## Searching among crystals of space group P3m1 for a target Fermi velocity

Which of 12 crystals of space group P3m1 has a Fermi velocity of 6.29 ×10⁵ m/s, within 0.20 ×10⁵ m/s? The Fermi velocity is calculated for one candidate at a time with HSE06 in the unnamed plane-wave code.

The table below lists the mean nearest-neighbour distance of the candidates, as obtained in earlier calculations.

```
candidate,mean nearest-neighbour distance (Å)
NbVN2,1.8759
InNiAuSn,2.6223
NbAlN2,1.9401
NiTeSe,2.4564
PtTeSe,2.5930
NbGaN2,1.9819
PdTeSe,2.6008
ZrCuN2,2.0273
NiAuSnSb,2.6341
HfCuN2,2.0238
TaWN2,1.9530
WMoN2,1.9681
```

Among crystals of space group P3m1, a larger mean nearest-neighbour distance has mostly gone together with a higher Fermi velocity in earlier results, and the choice of candidates is guided by this. For NbVN2, the first candidate, the Fermi velocity comes out as 4.22 ×10⁵ m/s. The value falls short of the target, so we turn to a larger mean nearest-neighbour distance and calculate HfCuN2 (2.0238 Å), which yields 3.34 ×10⁵ m/s. Against the expected trend, HfCuN2 moves the result away from the target, which shows that the mean nearest-neighbour distance is not all that counts. We continue the search. Since the result is too low, the next candidate should have a larger mean nearest-neighbour distance. We choose NiTeSe, with 2.4564 Å, and obtain 6.05 ×10⁵ m/s. With the result below the target, we continue with PtTeSe, whose mean nearest-neighbour distance is larger at 2.5930 Å. It gives 4.53 ×10⁵ m/s. Contrary to the rule of thumb, PtTeSe takes the result further from the target. The mean nearest-neighbour distance evidently does not decide alone, and we continue. Since the result is too low, the next candidate should have a larger mean nearest-neighbour distance. We choose NiAuSnSb, with 2.6341 Å, and obtain 8.95 ×10⁵ m/s. With the result above the target, we continue with PdTeSe, whose mean nearest-neighbour distance is smaller at 2.6008 Å. It gives 6.38 ×10⁵ m/s. No further crystals need to be examined, since this one meets the target within the tolerance.